The question was at which pressure the band gap of Mo4SeS7 (P3m1) reached 0.798 eV, within 0.010 eV. I answered it with calculations using GLLB-SC in GPAW. The geometries came from an earlier relaxation with PBE+D3(BJ). Only the settings 0, 1, 2 and 3 GPa were available for runs, so I could not check anything in between.

The starting point was 0 GPa, and the run there gave 0.977 eV. The result from the first run, made at an end setting, was too high. Because no setting existed past that end, the search could only continue in one direction, and 2 GPa gave 0.793 eV. The result was within the tolerance, which ended the search after two runs. For exactly 0.798 eV, interpolating between the runs gave a setting of about 1.95 GPa.